This memo describes a search for the share of Ca replaced by Cd at which CaCN2 (R-3m) has a lattice parameter c of 5.365 Å, within 0.004 Å. Each run is a calculation with MACE-MPA-0 in MACE 0.3.16. Runs are possible at 0, 33.3, 66.7 and 100 % and at no other setting.

A first run at 33.3 % gives 5.389 Å. Since the result is too high and the direction is not known from a single run, we try 100 %. This gives 5.323 Å. From the last two runs, a linear estimate places the target near 58 %. The run at 66.7 %, the nearest available setting, gives 5.365 Å. The value falls within the tolerance of the target, which completes the search in three runs.

The runs discussed so far are summarized below, in the sequence in which they were performed.

```
share replaced (%)	c (Å)
33.3	5.389
100	5.323
66.7	5.365
```